Target: a lattice parameter c of 9.66 Å for Al2AsP (Pm), with a tolerance of 0.02 Å. We vary the share of As replaced by Sb and calculate each case with r2SCAN in VASP. The available runs are at 0, 33.3, 66.7 and 100 % only.

The first calculation is at 66.7 %, and it gives 9.93 Å.

That is too high. One run does not tell us which way to go, so we try 33.3 % next and get 9.79 Å.

The linear estimate from the last two runs is about 2 %. The nearest setting we can use is 0 %: 9.65 Å.

That lands within the tolerance around the target 9.66 Å, and we stop.